### Finding among crystals of three elements a crystal with a given bulk modulus

This search looks among 12 crystals of three elements for one whose bulk modulus equals 44.2 GPa, within 5.0 GPa. Candidates are calculated one after the other with PET-OMat-S+D3(BJ) in UPET 0.3.1. The table below lists the mean nearest-neighbour distance of each candidate, taken from earlier calculations.

<table>
<tr><th>candidate</th><th>structure</th><th>mean nearest-neighbour distance (Å)</th></tr>
<tr><td>Cd2HgSe3</td><td>P3m1</td><td>2.657</td></tr>
<tr><td>Mg2TeS</td><td>P3m1</td><td>2.523</td></tr>
<tr><td>Sc2AlN3</td><td>R3</td><td>2.007</td></tr>
<tr><td>Cd2SeS</td><td>P-4m2</td><td>2.575</td></tr>
<tr><td>Sn4SeS7</td><td>P3m1</td><td>2.597</td></tr>
<tr><td>Si7SnC8</td><td>R3m</td><td>1.891</td></tr>
<tr><td>Ga3AsP2</td><td>Imm2</td><td>2.371</td></tr>
<tr><td>CdHg5S6</td><td>P31m</td><td>2.554</td></tr>
<tr><td>Si2Ge3Sn</td><td>Imm2</td><td>2.432</td></tr>
<tr><td>Ga8Se5S3</td><td>P3m1</td><td>2.426</td></tr>
<tr><td>Zr3Si3N8</td><td>Imm2</td><td>1.813</td></tr>
<tr><td>W2TeS3</td><td>Pmc2_1</td><td>2.459</td></tr>
</table>

For crystals of three elements, earlier results indicate that the bulk modulus is mostly lower where the mean nearest-neighbour distance is larger. The search uses this to decide which candidate to try.

1. The search begins with Sc2AlN3, which gives 151.3 GPa.
2. Because the value is too high, the search turns to Cd2SeS, which has a larger mean nearest-neighbour distance (2.575 Å). The calculation gives 53.6 GPa.
3. The last two results, joined by a straight line, meet the target at a mean nearest-neighbour distance of about 2.630 Å. Of the remaining crystals, Cd2HgSe3 (2.657 Å) is closest. It gives 48.7 GPa.

With this result inside the tolerance, the crystal is identified, and the workflow stops after three runs.